### Finding the shear strain between [010] and [100] that gives Al5GaSb6 (Pm) a chosen minimum direct gap

For Al5GaSb6 (Pm) we are looking for the shear strain between [010] and [100] that gives a minimum direct gap of 0.69 eV, with a tolerance of 0.01 eV. The calculations use LDA in SIESTA. The geometry of each crystal comes from an earlier relaxation with PBEsol. Keep in mind that runs are possible only at 0, +1.12, +2.25 and +3.38 %, and at no other setting.

The first run is at +2.25 %, and it gives 0.74 eV.

That is too high, and from one run we can't tell which way to go. So we try 0 % as well, which gives 0.82 eV.

From the last two runs, a linear estimate says about +3.7 %. We go to +3.38 %, as close as we can get, and the result is 0.69 eV.

That is within the tolerance, and the search stops after three runs.